This section seeks the pressure for which CdP2 (Pna2_1) attains a minimum direct gap of 2.023 eV, allowing a deviation of 0.005 eV. The minimum direct gap is calculated with r2SCAN using VASP. Runs were possible at 0, 1, 2, 3 and 4 GPa only, and the discussion below is confined to these settings.

Beginning at 0 GPa, the first run returns 1.949 eV.

An extreme setting was chosen for the first run, and the result falls short of the target. Consequently the search is confined to one side of the range. The next run, at 1 GPa, returns 1.972 eV.

A linear estimate based on the last two runs places the target near 3.2 GPa. The closest setting that can be used is 3 GPa, and there the result is 2.023 eV.

With this result, the target of 2.023 eV is met within the tolerance, and the search concludes after three runs.